Searching crystals that contain tungsten for a chosen density

This search goes through 11 crystals that contain tungsten to find a density of 9.007 g/cm³, within 0.300 g/cm³. One candidate is calculated at a time, using PET-OMat-S in UPET.

The table below gives the mean atomic mass of each candidate, known in advance.

| candidate | mean atomic mass (u) |
|---|---|
| WMo (I4_1/amd) | 139.9 |
| TiIr2WO8 (Immm) | 62.0 |
| TaNbAl12W2 (Pmmm) | 60.3 |
| CrRh10W (Cm) | 105.4 |
| WTe2 (Pa-3) | 146.3 |
| RuWMoO9 (P4mm) | 43.7 |
| WMo (Cmme) | 139.9 |
| WP (wurtzite) | 107.4 |
| WP (P6_3/mmc) | 107.4 |
| CrW3Mo2N6 (R3) | 73.3 |
| Zr2TiWSi4 (Pmm2) | 65.8 |

For crystals that contain tungsten, earlier results show that the density is mostly higher where the mean atomic mass is higher. This helps in choosing which candidate to try.

The first candidate is TaNbAl12W2. Its density comes out as 6.426 g/cm³. The result is below the target. A crystal with a higher mean atomic mass is next, CrRh10W at 105.4 u, and it gives 12.482 g/cm³. A linear estimate through the last two points gives a mean atomic mass of about 79.5 u. The nearest candidate still untried is CrW3Mo2N6, at 73.3 u, and it gives 12.369 g/cm³. Too high. The search moves to a lower mean atomic mass and takes TiIr2WO8 (62.0 u). Its result is 9.178 g/cm³. That matches the target of 9.007 g/cm³, so this is the crystal sought. The search stops here.